At which biaxial strain in the (001) plane does the strain normal to the plane of NbWMo2 (P2/m) come to -1.8 %, within 0.2 %? The following runs with PBE in ABINIT settle this. Runs are limited to -2, -1, +1 and +2 %, and no other setting can be chosen.

At +1 %, the first calculation gives -0.9 %.

So far the result is too high, and a crystal that is stretched in a plane usually gets thinner across it. The search therefore moves to +2 %, on the side that corrects this, and obtains -1.8 %.

The result is within the tolerance, which ends the search.